# Screening crystals of three elements by elastic constant C44

Which of these 11 crystals of three elements has an elastic constant C44 of 75 GPa, within 2 GPa? We find out by calculating one candidate after another with PBE+D4 in CP2K. From earlier calculations, the mean nearest-neighbour distance of each candidate is already known:

| candidate | mean nearest-neighbour distance (Å) |
|---|---|
| GaInS2 (P-6m2) | 2.45 |
| KBiO2 (R-3m) | 2.54 |
| BaLiCl3 (cubic perovskite) | 2.63 |
| Al2AsP (R3m) | 2.39 |
| In3AsP2 (I-4m2) | 2.58 |
| Li4SeS (R-3m) | 2.49 |
| MgZnSe2 (R3m) | 2.49 |
| ZnSiN2 (R3m) | 1.78 |
| Al3BAs4 (P-43m) | 2.26 |
| In3SbP2 (P3m1) | 2.60 |
| GaInN2 (P3m1) | 2.01 |

In earlier results for crystals of three elements, mean nearest-neighbour distance and elastic constant C44 mostly move in opposite directions: a larger mean nearest-neighbour distance, a lower elastic constant C44. That tells us where to look.

First candidate: Al2AsP. Its elastic constant C44 comes out at 40 GPa.

Since that is too low, we pick a crystal with a smaller mean nearest-neighbour distance, namely GaInN2 at 2.01 Å. It gives 58 GPa.

The value falls short. A smaller mean nearest-neighbour distance should help, so ZnSiN2, at 1.78 Å. It gives 75 GPa.

That fits, so the search stops with this crystal after three runs.